Goal: a volume per atom of 34.74 Å³ for MgSnTeSe (P-6m2), within 0.08 Å³, set by pressure. All runs are r2SCAN+rVV10 calculations in VASP. The available settings are limited to 0, 0.5, 1 and 1.5 GPa. No other values can be run.

Starting at 0 GPa gives 35.42 Å³. Pressure lowers the volume per atom. As the value is too high, 1 GPa is the next setting to try. It gives 34.26 Å³.

From a straight line through the last two points, the target lies near 0.59 GPa. At 0.5 GPa, the nearest setting, the result is 34.80 Å³. The target is met within the tolerance, which ends the search.